## On locating a prescribed density among crystals that contain indium

The following question is considered: which of 12 crystals that contain indium has a density of 7.4 g/cm³, within 0.1 g/cm³? The density is obtained with PBEsol in VASP, one candidate after another.

Values of the mean atomic mass, known beforehand for every candidate, are collected in the following table.

| candidate | structure | mean atomic mass (u) |
|---|---|---|
| YSc6InN8 | C2/m | 37 |
| AlIn3SbAs3 | P3m1 | 90 |
| InAuSb2 | P3m1 | 139 |
| Sc3GaIn2N6 | Pm | 43 |
| AlIn5Ag6O12 | P-31m | 60 |
| ScInB2S6 | R-3 | 37 |
| InAu | P3m1 | 156 |
| AlGaIn2Sb3As | Amm2 | 96 |
| In2AsN | I-42d | 80 |
| InCuSn | R-3m | 99 |
| KGaIn2 | F-43m | 85 |
| Ga2InSb2As | Cm | 95 |

The choice is guided by a trend seen in earlier results for crystals that contain indium: among them, a higher mean atomic mass mostly goes with a higher density.

The search begins with AlIn3SbAs3, and its density is found to be 5.3 g/cm³. The value is too low. The next candidate is therefore InAuSb2, whose mean atomic mass is higher, at 139 u, and for which 7.4 g/cm³ is obtained. This crystal is therefore the one that was sought, and the search ends.